This search uses PBEsol in VASP to find out at which biaxial strain in the (0001) plane the mean nearest-neighbour distance of TiTaAlC (P-3m1) comes to 2.2902 Å, within 0.0020 Å. For this, the options are -3, -1.5, 0, +1.5 and +3 %, with nothing outside that list.

First up is +3 %, giving 2.3327 Å. So far the result is too high, and stretching a crystal usually moves its atoms apart. That points to +1.5 %, and the run there gives 2.3211 Å. A straight line through the last two runs reaches the target at about -2.5 %. The nearest available setting is -3 %, which gives 2.2894 Å. This result is within tolerance, and the search is done.